Finding the strain along [001] under uniaxial stress at which TiAlIrRu (P4mm) reaches a target maximum zone-centre phonon frequency without LO shift

This section seeks the strain along [001] under uniaxial stress that brings the maximum zone-centre phonon frequency without LO shift of TiAlIrRu (P4mm) to 395.67 cm⁻¹, within 2.00 cm⁻¹. The calculations are done with PBEsol in VASP. Only the settings -1.5, 0, +1.5 and +3 % were available for the runs.

A first run is made at -1.5 % and gives 428.36 cm⁻¹. A value that is too high at an end of the range leaves just one direction to go. So the search moves to 0 %. This run gives 416.74 cm⁻¹. Linear estimation from the last two runs gives about +2.7 %. Of the available settings, +3 % lies nearest, and it yields 395.35 cm⁻¹. This is within the tolerance, so the search ends here.